Objective: a density of 12.044 g/cm³ ± 0.020 g/cm³ for WMo6 (R-3), reached by adjusting the biaxial strain in the (0001) plane. Method: PBEsol, run in VASP 6.6.1. No settings other than -3, -2, -1 and 0 % can be run.

Run 1 at 0 %: 11.691 g/cm³. The result so far is too low, and stretching a crystal usually lowers its density. On that basis the search continues with -1 %, which returns 11.804 g/cm³. Fitting a straight line to the last two results puts the target near -3.1 %. A run at -3 %, the nearest available setting, yields 12.032 g/cm³. The search ends here, since the result is close enough to the target. Total: three runs.